**Finding the pressure that gives AlB2P3 (Cmcm) a target volume per atom**

The aim is to find the pressure at which AlB2P3 (Cmcm) has a volume per atom of 16.350 Å³ to within 0.100 Å³, using rev-vdW-DF2 in VASP. The settings open to us are limited to 0, 1.5, 3 and 6 GPa.

The first run, at 0 GPa, gives 17.904 Å³. Pressure lowers the volume per atom, as is well established. With the value too high, the search moves to 1.5 GPa and obtains 16.994 Å³.

Drawing a straight line through the last two results suggests about 2.6 GPa. The nearest setting we can use is 3 GPa, giving 16.296 Å³. This is close enough to 16.350 Å³, and the search ends after three runs.